The question is at which biaxial strain in the (100) plane the band gap of GaInO3 (Cm) reaches 1.052 eV, within 0.010 eV. I answer it with PBE calculations in VASP. I can run the calculations at -3, -1.5, 0, +1.5 and +3 % and at no other settings.

I start at +1.5 % and get 0.977 eV. Too low so far, and one point does not show which way to move. A second run at -1.5 % gives 1.129 eV. Drawing a straight line through the last two results, I expect the target near 0.0 %. I run the nearest available setting, 0 %, and get 1.048 eV. That result is close enough to 1.052 eV, and the search ends after three runs.